The task is to find, among 11 crystals that contain gallium, a crystal whose band gap is 0.508 eV to within 0.090 eV. Candidates are computed one by one with optB88-vdW in CP2K 2026.2. We take the structures as relaxed with PBEsol, a separate method from the one behind the tabulated values.

The mean atomic mass is already known for every candidate and is listed below.

```
candidate          mean atomic mass (u)
LiGa2Ir (Heusler)                  84.7
Ga2InBP4 (Pm)                      48.6
Ga3AlAs4 (P3m1)                    67.0
Al2Ga3BN6 (Cm)                     29.8
Y3Al2GaN6 (P3m1)                   39.5
GaInCu2O4 (P-3m1)                  47.0
GaAuTeSe (P4/mmm)                 118.3
GaInAs2 (P-4m2)                    83.6
GaAlAs2 (P-4m2)                    61.6
GaBP2 (R3m)                        35.6
Ga2O3 (C2/m)                       37.5
```

Earlier results for crystals that contain gallium show that those with a higher mean atomic mass mostly have a smaller band gap. This guides the choice of the next candidate.

Our first choice is Al2Ga3BN6. Its band gap is 3.034 eV.

That is too high, so next we take a crystal with a higher mean atomic mass: LiGa2Ir, whose mean atomic mass is 84.7 u. It gives 0.000 eV.

A straight line through the last two results puts the target at a mean atomic mass of about 75.5 u. Of the candidates left, GaInAs2 comes nearest (83.6 u), and it gives 0.000 eV.

The value is below the target, so we turn to a crystal with a lower mean atomic mass. For GaAlAs2, at 61.6 u, the result is 1.036 eV.

The linear estimate from the last two results places the target near a mean atomic mass of 72.8 u. The closest remaining candidate is Ga3AlAs4, at 67.0 u, which yields 0.498 eV.

Since the result lies within the tolerance, this is the crystal sought and no further candidates need checking.